### Which share of S replaced by Te gives BeS (zinc blende) the wanted density

Goal: a density of 5.07 g/cm³ for BeS (zinc blende), within 0.10 g/cm³, by choice of share of S replaced by Te. The runs are done with PBEsol in VASP. Only the settings 0, 16.7, 66.7, 83.3 and 100 % are available for runs.

Starting at 16.7 % gives 3.08 g/cm³. This is too low, and one run does not show which way to go. A second run at 83.3 % gives 4.86 g/cm³. The last step went the right way but not far enough. The next run, at 100 %, gives 5.13 g/cm³. The value is close enough to the target, so the search ends after three runs.